### The thickness of a hydrogen-capped film with (110) faces required for a chosen ionisation energy in SiGe (zinc blende)

For SiGe (zinc blende), which thickness of a hydrogen-capped film with (110) faces brings the ionisation energy to 4.53 eV, within 0.01 eV? Each trial is a PBE calculation in Quantum ESPRESSO. Structure relaxation was done separately, with PBEsol. The available settings are 5.9, 9.8, 13.8 and 17.7 Å. There are no runs at any other setting.

At 17.7 Å, the result is 4.44 eV.

Too low at an extreme setting means the search can only move one way. The next run uses 13.8 Å and returns 4.47 eV.

Same direction, one step further: 5.9 Å, with 4.72 eV.

Since the target lies between the values at 5.9 Å and 13.8 Å, we pick 9.8 Å from that range. Result: 4.53 eV.

That is within the tolerance, so the search stops here.